Candidates: 11 crystals that contain selenium. Wanted: a volume per atom of 21.49 Å³, tolerance 0.30 Å³. The volume per atom is computed candidate by candidate with MACE-MPA-0+D3(BJ) in MACE. Candidates and their known mean atomic mass:

| candidate | structure | mean atomic mass (u) |
|---|---|---|
| Ga2Se5 | C2/m | 76.3 |
| TiSnSeS3 | P3m1 | 57.0 |
| SnSe2 | CdI2 type | 92.2 |
| Sb2SeSI2 | Pmn2_1 | 101.4 |
| ZnBe3TeSe2S | Cm | 51.3 |
| CaSn3Se4 | Pm-3m | 89.0 |
| NaSbSe2 | R-3m | 75.7 |
| SbAsTe2Se | R3m | 106.2 |
| GaIn3Se3S | P3m1 | 85.4 |
| Zr3Se4S2 | C2/m | 72.6 |
| In2SeS | P6_3mc | 85.2 |

Among crystals that contain selenium, a higher mean atomic mass mostly goes with a larger volume per atom. This is known from earlier results. The search uses it to pick candidates.

1. The first candidate is Sb2SeSI2. Its volume per atom comes out as 30.92 Å³.
2. The value is too high, so the search moves to a lower mean atomic mass. TiSnSeS3 has 57.0 u, and its result is 21.62 Å³.

The target was 21.49 Å³. This crystal meets it. No further candidates are needed.